Goal: find the pressure at which the mean nearest-neighbour distance of NiCuAgSn (R3m) reaches 2.5506 Å, within 0.0050 Å. We run PBEsol calculations in the unnamed plane-wave code. The setup allows runs at 0, 5, 10 and 20 GPa and at no other settings.

We begin with 0 GPa, which yields 2.5657 Å. So far the value is too high, and pressure usually brings the atoms closer together. This points to 10 GPa as the next setting. It gives 2.5165 Å. The linear estimate from the last two runs points to 3.1 GPa. We run at 5 GPa, the closest setting we have, and get 2.5390 Å. Between the neighbouring settings 0 GPa and 5 GPa, the result passes 2.5506 Å, but neither run lands within the tolerance. The closest setting is 5 GPa with 2.5390 Å. A linear estimate places the target at roughly 2.8 GPa.